Find the share of Sb replaced by P that brings the mean nearest-neighbour distance of AlSb (zinc blende) to 2.53 Å within 0.02 Å. Calculations use r2SCAN in VASP 6.6.1. The runs are restricted to 0, 25, 50, 75 and 100 %, and no other settings are available.

The first run, at 50 %, gives 2.48 Å.

The result is too low. To find the direction a second run is needed: at 25 % it gives 2.52 Å.

This falls within the tolerance, which ends the search.